Question: what biaxial strain in the (0001) plane gives BN (P6_3/mmc) a mean nearest-neighbour distance of 1.4021 Å, within 0.0020 Å? The runs below use GFN1-xTB as implemented in tblite. Available settings: -3, -2, -1 and 0 %. Calculations at other settings are not possible.

My first run is at 0 %. It gives 1.4462 Å.

So far the result is too high. Because stretching a crystal usually moves its atoms apart, the next run used −2 %. It gives 1.4173 Å.

Fitting a straight line to the last two runs, I expect the target near −3.1 %. The run at −3 %, the nearest option, gives 1.4028 Å.

This result lies within the tolerance of the target, and I stop after three runs.

The table below lists every run described above, in the order I made them.

| strain (%) | mean nearest-neighbour distance (Å) |
|---|---|
| 0 | 1.4462 |
| −2 | 1.4173 |
| −3 | 1.4028 |